Searching crystals of space group C2 for a given minimum direct gap

We search 12 crystals of space group C2 for a minimum direct gap of 4.77 eV, within 0.20 eV. The calculations use PBEsol in VASP. One candidate is done at a time. Below is the mean nearest-neighbour distance for each candidate, taken from earlier calculations.

| candidate | mean nearest-neighbour distance (Å) |
|---|---|
| ZrWBi2O8 | 2.00 |
| K2Ag2SiGeO6 | 1.93 |
| ScAlSi2O7 | 1.70 |
| Lu3Y3Ta2O14 | 2.08 |
| MgZn4CdO6 | 1.99 |
| LaYSi2O7 | 1.76 |
| LuInSi2O7 | 1.73 |
| Ge3SnO7 | 1.82 |
| GaPSe2S2 | 2.15 |
| NaV2BiO7 | 1.81 |
| V2ZnCdS7 | 2.18 |
| LiAl4Ag3O8 | 1.87 |

Earlier data on crystals of space group C2 help here. Those with a larger mean nearest-neighbour distance tend to have a smaller minimum direct gap. So the mean nearest-neighbour distance points to the next candidate. LiAl4Ag3O8 is calculated first. It gives 1.40 eV. Too low. Next comes a crystal with a smaller mean nearest-neighbour distance, ScAlSi2O7 (1.70 Å). Result: 4.70 eV. That is close enough to 4.77 eV. This crystal is the answer.